We seek the strain along [100] under uniaxial stress that brings the density of HfTaNbN3 (P2_1/m) to 12.246 g/cm³, within 0.006 g/cm³, using PET-OMat-S calculations in UPET. The admissible settings are -2.4, -1.6, -0.8 and 0 %, and no others.

The first run is at -2.4 % and gives 12.285 g/cm³.

Result so far: too high. Known relation: stretching a crystal usually lowers its density. Next setting accordingly: -1.6 %. Value: 12.249 g/cm³. This is close enough to the target, and the search ends here after two runs.